Which biaxial strain in the (11-20) plane gives NbN (WC type) the required mean nearest-neighbour distance

PBE calculations in CP2K locate the biaxial strain in the (11-20) plane that gives NbN (WC type) a mean nearest-neighbour distance of 2.222 Å, within 0.001 Å. The available runs cover -0.75, 0, +0.75 and +1.5 % and no settings in between.

The first run, at 0 %, gives 2.236 Å.

The current result is too high, and stretching a crystal usually moves its atoms apart. The search therefore tries −0.75 % next and obtains 2.222 Å.

This is close enough to 2.222 Å to meet the tolerance, so no further runs follow.